To locate the biaxial strain in the (001) plane at which ZnSe (P4/nmm) attains a volume per atom of 21.414 Å³ within 0.020 Å³, we performed PBE+D3(BJ) calculations in the unnamed code at several settings. Only the settings -3, -1.5, 0, +1.5 and +3 % are admissible in the runs, which means that the search proceeds over these values alone.

The first run, at +3 %, gives 21.669 Å³. As the current result is too high and stretching a crystal usually gives it more volume, the search continues on the side this indicates, with +1.5 %. That run gives 21.639 Å³. The change moved the value toward the target without reaching it. The next run is therefore made further on, at 0 %, and yields 21.556 Å³.

A straight line through the last two runs reaches the target at about −2.6 %. The nearest available setting is −3 %, and there the calculation gives 21.218 Å³. A linear estimate based on the two latest runs puts the target near −1.3 %. Running at −1.5 %, the nearest available setting, we obtain 21.415 Å³. The target of 21.414 Å³ is thus met within the tolerance, which concludes the search.